Which of 14 crystals of space group I4/m has a mean nearest-neighbour distance of 2.65 Å, within 0.03 Å? To answer this, the mean nearest-neighbour distance of one candidate after another is calculated with PBEsol in GPAW.

The mean atomic mass is already known for each candidate and is listed in the following table.

| candidate | mean atomic mass (u) |
|---|---|
| Ba2CaReS6 | 69.3 |
| Sr2RuSnO6 | 49.1 |
| Sr2ScVO6 | 36.7 |
| Sr2TiNbO6 | 41.2 |
| Sr2CuSeO6 | 41.4 |
| Ba2CuMoSe6 | 90.8 |
| Sr2CuTeO6 | 46.2 |
| Ni4W | 83.7 |
| Mg5TeS4 | 37.7 |
| Ca2FePbO6 | 43.9 |
| Sr2HfRuO6 | 55.1 |
| Cs5Br4Cl | 102.0 |
| AlPt4 | 161.5 |
| Sr2MgWO6 | 47.9 |

In earlier results for crystals of space group I4/m, candidates with a higher mean atomic mass have mostly had a larger mean nearest-neighbour distance. This is used here to narrow the choice. The search starts with Sr2CuTeO6. Its calculated mean nearest-neighbour distance is 2.07 Å. Since the last result is too low, Ba2CuMoSe6 is chosen next for its higher mean atomic mass of 90.8 u. The calculation gives 2.64 Å. This is the crystal the search was looking for, so no further candidates need to be checked.